## Biaxial strain in the (110) plane needed for a given volume per atom in Co2SiO4 (spinel)

Runs with rigid-ion Morse in LAMMPS are used to find the biaxial strain in the (110) plane at which Co2SiO4 (spinel) reaches a volume per atom of 10.02 Å³. A deviation of up to 0.02 Å³ is accepted. The settings available for runs are 0, +0.8, +1.6 and +2.4 %, and no others.

We start at +0.8 %. The result is 9.80 Å³. The value so far is too low. We know that stretching a crystal usually gives it more volume. This points to +2.4 % as the next setting. It gives 10.01 Å³. This is close enough to the target of 10.02 Å³. The search is complete.